We search for the biaxial strain in the (0001) plane that gives Si3Sn (P3m1) an in-plane stress of 3.058 GPa within 0.300 GPa. The in-plane stress is calculated with PBEsol in Quantum ESPRESSO 7.5. Only the settings -2, -1, +1 and +2 % are available for calculation.

The search starts at +1 %, which gives 1.593 GPa. The search has so far given a value that is too low. We used the fact that more stretching needs more tensile stress to choose the next setting. That setting is +2 %. The result is 3.135 GPa. This is within the tolerance. The search is complete. An interpolation between the runs gives about +1.95 % for exactly 3.058 GPa.